The task is to find the share of In replaced by Al that brings the lattice parameter b of In4SbAsP2 (Pm) to 4.1098 Å, within 0.0100 Å. Each run is a calculation with r2SCAN in VASP 6.6.1. Runs are possible at 0, 25, 50, 75 and 100 %, and at no other setting.

At 100 %, the starting point, the value is 4.0285 Å.

The value from the first run is too low. That run used the outermost setting, so nothing lies further in that direction. We therefore turn to 75 %, and obtain 4.1064 Å.

The target of 4.1098 Å is thus met. The search required two runs.